# Finding a crystal with a set minimum direct gap among crystals of two elements

Which of 12 crystals of two elements has a minimum direct gap of 7.092 eV, to within 0.300 eV? We calculate the minimum direct gap with AM05 in VASP, one candidate at a time. Before these calculations, the structures were relaxed with a different method, r2SCAN.

For every candidate the mean atomic mass is known beforehand, and we list it below.

| candidate | structure | mean atomic mass (u) |
|---|---|---|
| CdCl2 | rutile | 61.10 |
| SnO2 | C2/m | 50.24 |
| TiO2 | C2/m | 26.62 |
| ZnS | P6_3mc | 48.72 |
| Ga2O3 | C2/m | 37.49 |
| CdCl2 | Pbcn | 61.10 |
| CaF2 | Pnnm | 26.02 |
| NaSb | P2_1/c | 72.38 |
| AgP2 | P2_1/c | 56.61 |
| GaS | Pnnm | 50.89 |
| CaF2 | fluorite | 26.02 |
| SiC | R3m | 20.05 |

For crystals of two elements, earlier results suggest that mean atomic mass and minimum direct gap mostly move in opposite directions. A candidate with a higher mean atomic mass is therefore likely to have a smaller minimum direct gap, and we choose accordingly.

The first candidate is CdCl2 (Pbcn), and its minimum direct gap comes out as 2.430 eV.

This is too low, so we turn to a crystal with a lower mean atomic mass: CaF2 (Pnnm), whose mean atomic mass is 26.02 u. It gives 6.987 eV.

This value is within the tolerance, so this crystal is the one we wanted.